Searching crystals of space group Fm-3m for a target band gap

Target: a band gap of 2.949 eV ± 0.200 eV, sought among 9 crystals of space group Fm-3m. Each candidate is a separate GLLB-SC calculation in GPAW. Before these calculations, all geometries had been optimised using LDA.

The mean atomic mass of each candidate is already known and is listed below.

| candidate | mean atomic mass (u) |
|---|---|
| Sr2ZnMoO6 | 43.26 |
| K2SiF6 | 24.47 |
| CsTlF3 | 78.86 |
| K2TeCl6 | 46.50 |
| Sr2ZrSnO6 | 48.12 |
| Rb2TeCl6 | 56.80 |
| Cs2TeCl6 | 67.35 |
| Ba2ZrSnO6 | 58.06 |
| BaSrZr2O6 | 50.34 |

Among crystals of space group Fm-3m, a higher mean atomic mass has mostly gone with a smaller band gap in earlier results. The search used this as a guide.

First candidate: Sr2ZnMoO6, 3.805 eV.

To bring the value down, a candidate with a higher mean atomic mass is needed. Sr2ZrSnO6, whose mean atomic mass is 48.12 u, gives 7.716 eV.

Against expectation, Sr2ZrSnO6 took the result away from the target. Clearly more than mean atomic mass is involved. The search proceeds with the remaining candidates. With the result too high, the next choice is Cs2TeCl6, which has a higher mean atomic mass (67.35 u). The calculation gives 3.789 eV.

As the result exceeds the target, the next candidate has a higher mean atomic mass. CsTlF3 (78.86 u) yields 2.857 eV.

The search ends with this crystal, whose result is within the tolerance.